### Which of the crystals that contain selenium has the wanted band gap

We look for a band gap of 2.484 eV, within 0.060 eV, among 10 crystals that contain selenium. Each candidate gets its own WC calculation in ABINIT 10.8.3. The geometries used here were relaxed with PBEsol first. For guidance, here is the known mean atomic mass of each candidate:

| candidate | structure | mean atomic mass (u) |
|---|---|---|
| TaCu3Te2Se2 | Cmm2 | 98 |
| NaYbSe2 | R-3m | 88 |
| ZnSe | zinc blende | 72 |
| BeSe | zinc blende | 44 |
| Cd3HgTe2Se2 | Pm | 119 |
| AlAgSe2 | I-42d | 73 |
| AlAgSeS | I2_12_12_1 | 61 |
| MgCd3Te2Se2 | Pm | 97 |
| TaVSe5 | I4mm | 90 |
| TaCu3Se4 | P-43m | 86 |

We rely on a trend seen in crystals that contain selenium. There, the band gap is mostly smaller when the mean atomic mass is higher. The trend applies only to crystals that contain selenium.

1. First comes AlAgSeS. The calculated band gap is 1.440 eV.
2. The value falls short. A lower mean atomic mass should help, so BeSe (44 u) is next. It gives 2.470 eV.

The result matches the target within the tolerance. The search ends with this crystal after two runs.